# Which of the crystals that contain silver has the wanted formation energy

The formation energy is to be −0.389 eV/atom, within 0.050 eV/atom, for one of 13 crystals that contain silver. Candidates are calculated singly with r2SCAN, using GPAW 26.7.0.

Known values of mean atomic mass for the candidates:

```
candidate         structure  mean atomic mass (u)
Ag4SiGeS6                P1                 60.38
AgRe              CsCl type                147.04
Ag3Au3Sn2             P-6m2                143.99
AgAu3Se2               R-3m                142.79
AgW3                   Immm                164.85
ZrAlAgTe4               I-4                105.21
AlIn3Ag4Te8              C2                113.98
Cs2AgAuBr3Cl3          Fmm2                 91.67
Cu2AgAuSn2             I4mm                111.56
MgAlAg2             Heusler                 66.76
AlCoAg         half-Heusler                 64.59
Cu3Ag3Sn2                Pm                 93.96
Ag6SbAsO8               P23                 60.74
```

We are guided by earlier results for crystals that contain silver: where the mean atomic mass is higher, the formation energy is mostly higher as well. Starting with AgAu3Se2, the calculated formation energy is 0.083 eV/atom. Too high. We therefore take AlIn3Ag4Te8, whose mean atomic mass is lower (113.98 u), and obtain −0.389 eV/atom. That matches the target within the tolerance, and the search is complete after two runs.